## Screening crystals that contain oxygen by band gap

Looking for a band gap of 1.71 eV within 0.20 eV among 13 crystals that contain oxygen, calculating one candidate at a time with PBE in VASP.

Below is the formation energy per candidate, as found in earlier calculations.

```
candidate    structure  formation energy (eV/atom)
SiGeO4            P6_3                     -2.1818
LuTiSeO6          P312                     -2.2121
Li2NbOF5          P3_1                     -3.0241
Mg4Sb2O9         P-3c1                     -2.1778
Hf3SnO8         P4/mmm                     -2.9444
Si3SnO8           C2/m                     -2.2759
Ba7CaPb8O24      Pm-3m                     -1.6363
Sr2SnPbO6       P4/mmm                     -1.8747
LuYSc2O6           R32                     -3.4240
HfTi2GeO8         Pmmm                     -2.7694
AuAsO2            R-3m                     -0.4543
Cd2SeSO8          Amm2                     -1.1109
HfNbIr2O8         C2/m                     -1.9154
```

The choice is guided by earlier results for crystals that contain oxygen, where a higher formation energy mostly came with a smaller band gap.

1. First candidate: LuTiSeO6, with a band gap of 0.00 eV.
2. Below target. Next is Hf3SnO8, with a lower formation energy (-2.9444 eV/atom). Result: 1.64 eV.

That matches 1.71 eV within the tolerance, so this is our crystal.